**Biaxial strain in the (001) plane and the maximum zone-centre phonon frequency without LO shift of SnO (P4/nmm)**

The target was a maximum zone-centre phonon frequency without LO shift of 477.02 cm⁻¹, within 2.00 cm⁻¹, for SnO (P4/nmm), to be reached by choosing the biaxial strain in the (001) plane. The calculations were done with PBE+D3(BJ) in VASP. Runs were possible only at -2.25, -1.5, -0.75 and 0 %.

The first run, at 0 %, gave 451.31 cm⁻¹.

Starting from an extreme setting gave a value that was too low. With every remaining setting on one side, −1.5 % was tried next, and the result was 477.98 cm⁻¹.

This met the target within the tolerance. In all, two runs were made.

Between the runs, interpolation gave about −1.446 % as the setting for exactly 477.02 cm⁻¹.